Which of 11 crystals of space group Pmm2 has a density of 5.46 g/cm³, within 0.50 g/cm³? The density is calculated for one candidate at a time with AM05 in VASP. The mean atomic mass of each candidate is already known and is listed below.

```json
[
  {"candidate": "SnGeSiC", "mean atomic mass (u)": 58},
  {"candidate": "Si7Ge", "mean atomic mass (u)": 34},
  {"candidate": "TaNbPtRu5", "mean atomic mass (u)": 122},
  {"candidate": "TaNbN2", "mean atomic mass (u)": 75},
  {"candidate": "TaGeSnC", "mean atomic mass (u)": 96},
  {"candidate": "TaMoN2", "mean atomic mass (u)": 76},
  {"candidate": "BC2N", "mean atomic mass (u)": 12},
  {"candidate": "Ge7Pb", "mean atomic mass (u)": 89},
  {"candidate": "Au3Sb", "mean atomic mass (u)": 178},
  {"candidate": "BaZr2PbO6", "mean atomic mass (u)": 62},
  {"candidate": "BNO2", "mean atomic mass (u)": 14}
]
```

Trend from earlier results, limited to crystals of space group Pmm2: higher mean atomic mass, mostly higher density. Candidates are picked accordingly. For TaMoN2, the first candidate, the density comes out as 12.37 g/cm³. Since the value is above the target, a candidate with a lower mean atomic mass follows: BC2N, at 12 u. Result: 3.48 g/cm³. Linear estimate: mean atomic mass about 26 u. Nearest remaining candidate: Si7Ge, at 34 u. Result: 2.74 g/cm³. Against expectation, Si7Ge moved the result away from the target. The mean atomic mass is a rough guide only. Since the value is below the target, a candidate with a higher mean atomic mass follows: BaZr2PbO6, at 62 u. Result: 7.08 g/cm³. Joining the last two results by a straight line, the target corresponds to a mean atomic mass near 52 u. Next is SnGeSiC, at 58 u, giving 5.33 g/cm³. It matches the target of 5.46 g/cm³. Search complete after five runs.